The aim is to find, among 10 crystals that contain indium, a crystal whose shear modulus is 43.2 GPa within 4.0 GPa. We calculate one candidate after another, using PBEsol in Quantum ESPRESSO. The following table summarises what earlier calculations tell us about the volume per atom of each candidate.

\begin{tabular}{lrr}
\hline
candidate & structure & volume per atom (Å³) \\
\hline
Ti3InC & Pm-3m & 14.8 \\
AlIn4SbP4 & I-4 & 25.7 \\
Y2ScInN4 & R-3m & 13.1 \\
HfInAu & half-Heusler & 21.8 \\
In2Si2O7 & C2/m & 12.0 \\
Sc2Al3InN6 & P-3m1 & 10.0 \\
AlIn2N3 & I-4m2 & 13.6 \\
Sc2AlInN4 & Pmmm & 10.9 \\
YInN2 & P-4m2 & 16.6 \\
GaIn2N3 & I4/mmm & 11.7 \\
\hline
\end{tabular}

Within crystals that contain indium, earlier results show the volumes per atom and shear moduli mostly moving in opposite directions, with a larger volume per atom usually meaning a lower shear modulus. This is what guides our choice. The first candidate is Y2ScInN4, and its shear modulus comes out as 106.9 GPa. Too high, so we move to a larger volume per atom and try HfInAu (21.8 Å³). Its result is 58.1 GPa. Going by a linear estimate through the last two results, the target lies at a volume per atom near 24.5 Å³. Among the remaining crystals, AlIn4SbP4 is closest with 25.7 Å³, and it gives 31.7 GPa. No untried candidate has a volume per atom between 21.8 Å³ and 25.7 Å³, which is where the results so far and the search rule place the wanted crystal. The search therefore closes here, after three runs, with AlIn4SbP4's 31.7 GPa as the closest result.